The task is to find which of 13 crystals of the CdI2 type has a maximum zone-centre phonon frequency without LO shift of 431 cm⁻¹, to within 7 cm⁻¹. We work through the candidates one by one. The calculations use PET-OMat-S in UPET 0.3.1. Below is the known mean atomic mass for each candidate.

```
candidate  mean atomic mass (u)
Nb2W                        123
TaMo2                       124
Al2Ni                        38
CaSi2                        32
Cu2Pt                       107
NiRu2                        87
Al2Pt                        83
VCo2                         56
NbMo2                        95
RhTe2                       119
Co2Ag                        75
Ag2F                         78
Al2Ga                        41
```

The choice was guided by earlier results for crystals of the CdI2 type. In that group, those with a higher mean atomic mass mostly have a lower maximum zone-centre phonon frequency without LO shift.

1. First we calculate RhTe2. It gives 184 cm⁻¹.
2. Since the result is too low, we look for a lower mean atomic mass. CaSi2 has 32 u. Its result is 433 cm⁻¹.

The value is close enough to 431 cm⁻¹. This crystal is the answer.